# Target mean nearest-neighbour distance for TiWO4 (Cmmm): a scan over biaxial strain in the (001) plane

At which biaxial strain in the (001) plane does TiWO4 (Cmmm) have a mean nearest-neighbour distance of 1.990 Å, to within 0.002 Å? We address this with PBEsol calculations in VASP. The set of possible settings was limited to -1.5, -0.75, 0, +0.75 and +1.5 %.

Run one is at 0 %, with a result of 1.971 Å. The result so far is too low. It is known that stretching a crystal usually moves its atoms apart. The next run therefore uses +1.5 %. It gives 1.990 Å. The tolerance is met, and the search stops after two runs.